# Screening elemental crystals for a target Drude plasma energy

Among 11 elemental crystals, the aim is to find one whose Drude plasma energy is 6.73 eV, within 0.20 eV. Each candidate is calculated in turn with PW91 using VASP 6.6.1.

Earlier calculations provide the volume per atom for all candidates, shown in the table.

| candidate | structure | volume per atom (Å³) |
|---|---|---|
| Zr | hcp | 23.34 |
| Ti | hcp | 17.23 |
| Pt | fcc | 15.77 |
| Mo | bcc | 15.85 |
| Cu | fcc | 12.01 |
| V | bcc | 13.41 |
| Li | hcp | 20.27 |
| Pd | fcc | 15.35 |
| Li | fcc | 20.33 |
| Si | I4_1/amd | 15.46 |
| Nb | bcc | 18.14 |

In earlier results for elemental crystals, volume per atom and Drude plasma energy have mostly moved in opposite directions, a larger volume per atom going with a lower Drude plasma energy. This helps decide which candidate to try.

Starting with Zr, the Drude plasma energy comes out at 3.97 eV. Too low, so Nb is tried next, with a smaller volume per atom of 18.14 Å³. Its result is 9.10 eV. On a straight line through the two latest results, the target corresponds to a volume per atom near 20.54 Å³. Next is Li (fcc), the closest of those left at 20.33 Å³. It gives 6.65 eV. Since the value is within the tolerance, this crystal is the answer, and no further crystals need to be checked.